# Finding a crystal with a wanted volume per atom among crystals that contain tungsten

In this example, the question is which of 12 crystals that contain tungsten has a volume per atom of 9.9 Å³, within 0.3 Å³. We calculate the volume per atom for one candidate at a time, using PBEsol in VASP 6.6.1.

Before starting, here is the mean atomic mass of each candidate, which is already known.

```
candidate,mean atomic mass (u)
WAs2 (C2/m),111
Li2VWO4 (P-1),39
TiW2MoSi8 (Cmmm),61
TaWMoAs3 (R3),114
ZrTiW12 (Cmmm),168
AlOs2W (Heusler),148
WMoN2 (Pmc2_1),77
Hf2WMoO10 (Cm),57
WSbP (Cmc2_1),112
VWSi2Ge2 (P4mm),73
RuWN2 (P6_3/mmc),78
WMo (P3m1),140
```

For crystals that contain tungsten, earlier results show a common pattern: when the mean atomic mass is higher, the volume per atom is mostly larger as well. Let's use that to pick candidates. We begin with ZrTiW12. Its calculated volume per atom is 16.0 Å³. Because the result is too high, we choose RuWN2, whose mean atomic mass of 78 u is lower. Its result is 9.9 Å³. Here we have found the crystal we wanted, after two runs.